At which strain along [010] under uniaxial stress does the volume per atom of BiSbSe3 (Pnma) reach 26.603 Å³, within 0.020 Å³? Calculations with PET-OMat-S+D3(BJ) in UPET 0.3.1 answer this. The choice is limited to -3, -2, -1 and 0 %, since runs are possible only there.

Starting at 0 %, the value is 26.819 Å³.

The value so far is too high. Since stretching a crystal usually gives it more volume, the next setting is −2 %, which gives 26.616 Å³. That lies close enough to the target of 26.603 Å³, and the search stops here.